Among 11 crystals of 5 elements, I looked for one with a density of 10.718 g/cm³, within 0.200 g/cm³, calculating one at a time with SevenNet-l3i5 in SevenNet.

For guidance I had the mean atomic mass of all candidates already, as in this table.

| candidate | structure | mean atomic mass (u) |
|---|---|---|
| AlGa2InSbAs3 | Cm | 78 |
| SrAgCO3F | P-6m2 | 39 |
| Ba2CaZr2HfO9 | Amm2 | 55 |
| TaWMoAs2P | Cm | 107 |
| YSc4Al2InN8 | Pm | 34 |
| ScZrHf3AlN2 | P3m1 | 91 |
| YScAlBiO6 | R3 | 47 |
| BaNa2Sr3Li2H12 | P-4m2 | 24 |
| BaCaZrNbO6 | F-43m | 46 |
| AlGa4SbAsP3 | Cm | 60 |
| ZnAg2GeSe2S2 | Fmm2 | 72 |

Earlier results for crystals of 5 elements show that those with a higher mean atomic mass mostly have a higher density as well, so I used that to guide the choice.

The first candidate was Ba2CaZr2HfO9, and its density came out as 6.070 g/cm³. That is too low, so the next candidate needed a higher mean atomic mass: TaWMoAs2P, with 107 u. It gave 10.841 g/cm³. So the answer is TaWMoAs2P, at 10.841 g/cm³. It took two runs.